### A prescribed band gap for Si3N4 (P6_3/m) and the share of Si replaced by Ge required to reach it

Calculations with PBE0@PBE, performed with GPAW 26.7.0, are used to establish at which share of Si replaced by Ge the band gap of Si3N4 (P6_3/m) comes to 4.29 eV within 0.10 eV. Prior to these calculations, the structures had been relaxed with PBEsol. The settings open to calculation are restricted to 0, 16.7, 66.7, 83.3 and 100 %.

The starting point is 66.7 %, for which 5.13 eV is found. The value obtained is too high. To establish which way to go, a further run is carried out at 16.7 %, which yields 6.32 eV. The direction of the last step must be reversed, and the run at 100 %, on the other side, gives 4.34 eV. This value lies within the tolerance of the target, so the search is concluded after three runs.